**Elastic constant C11 across crystals of space group P6_3/mmc: finding a suitable candidate**

The task is to find which of 11 crystals of space group P6_3/mmc has an elastic constant C11 of 203.2 GPa, within 10.0 GPa. The elastic constant C11 is computed with SevenNet-l3i5 in SevenNet, one candidate at a time. The table below lists the volume per atom of each candidate, taken from earlier calculations.

| candidate | volume per atom (Å³) |
|---|---|
| Cs3CuO | 39.52 |
| LaAlSe3 | 28.22 |
| GaCuS2 | 19.88 |
| TiMnN2 | 8.93 |
| CoPdSi | 12.44 |
| Mo3SiC2 | 12.10 |
| CdNi2Si | 14.00 |
| Zn2AlInO5 | 11.85 |
| Hf4AlN3 | 13.90 |
| Ga2Cd4O7 | 14.34 |
| NaBeAs | 19.13 |

Earlier results for crystals of space group P6_3/mmc show that those with a larger volume per atom mostly have a lower elastic constant C11. We use this to guide the choice of the next candidate.

First up is NaBeAs, with a calculated elastic constant C11 of 131.5 GPa.

That is below the target, so the next candidate should have a smaller volume per atom: Hf4AlN3, whose volume per atom is 13.90 Å³. It gives 262.9 GPa.

A straight line through the last two results suggests a volume per atom near 16.28 Å³. Ga2Cd4O7, at 14.34 Å³, is the nearest remaining candidate and yields 123.0 GPa.

To bring the value up toward the target, we try a smaller volume per atom. CdNi2Si, at 14.00 Å³, gives 203.3 GPa.

This crystal falls within the tolerance of the target, so the search ends with it.